The candidates are 10 crystals with the half-Heusler structure. The goal is a lattice parameter a of 6.20 Å, within 0.03 Å. Each candidate is calculated separately with LDA in ABINIT 10.8.3. The search uses the known mean atomic mass of each candidate, given below.

```
candidate,mean atomic mass (u)
MgAgBi,113.72
LiCdAs,64.76
CdAgSb,114.01
LiCdN,44.45
ZrCoSb,90.64
LiCdP,50.11
MgAgSb,84.64
ZrCoBi,119.71
NbFeSb,90.17
YPtBi,164.32
```

Earlier results cover crystals with the half-Heusler structure. They show that a higher mean atomic mass mostly comes with a larger lattice parameter a. The workflow uses this to pick candidates.

NbFeSb is calculated first. It gives 5.85 Å. The result lies below the target. The search moves to a higher mean atomic mass. The next candidate is ZrCoBi, with 119.71 u. It yields 6.09 Å. This result is too low. The next candidate therefore has a higher mean atomic mass. It is YPtBi, with a mean atomic mass of 164.32 u. Its result is 6.60 Å. No crystal meeting the target of 6.20 Å was found. The search rule and the computed results narrow the mean atomic mass to the range from 119.71 u to 164.32 u. None of the candidates not yet computed lies within that range. The closest computed value was 6.09 Å, for ZrCoBi.